## Biaxial strain in the (0001) plane as a control on the band gap of GaInO3 (R3c)

We ask at which biaxial strain in the (0001) plane the band gap of GaInO3 (R3c) reaches 1.784 eV, within 0.010 eV, and answer with PBEsol calculations in the unnamed plane-wave code. We treat the settings as a discrete list: -0.8, 0, +0.8 and +1.6 %. A run at any value outside this list is not possible.

A first calculation at 0 % gives 1.702 eV. We fall short of the target, but one point does not tell us which way to move. A second run at +0.8 % gives 1.605 eV. We fit a straight line to the last two runs and read off about -0.68 %. The run at -0.8 %, nearest to that, gives 1.787 eV. This result meets the target within the tolerance, and the search ends.